The target is a density of states near the Fermi level of 0.998 states/eV per atom for Fe5Co3Pt2 (P4/mmm), with a tolerance of 0.004 states/eV per atom. We vary the biaxial strain in the (001) plane and calculate each setting with LDA in FLEUR. Before these calculations, the structures were relaxed with a different method, PBEsol. Keep in mind that calculations can be run only at -3, -2, -1 and 0 %, so the answer has to be one of these settings.

At −2 %, the first calculation gives 0.943 states/eV per atom. This is too low, and one run does not tell us which way to go, so a second run is made at −1 %. It gives 0.919 states/eV per atom. We reverse direction and run at −3 %, which gives 0.999 states/eV per atom. With this result inside the tolerance, the search is complete. It took three runs in total. Interpolation between the runs puts exactly 0.998 states/eV per atom at roughly −2.98 %.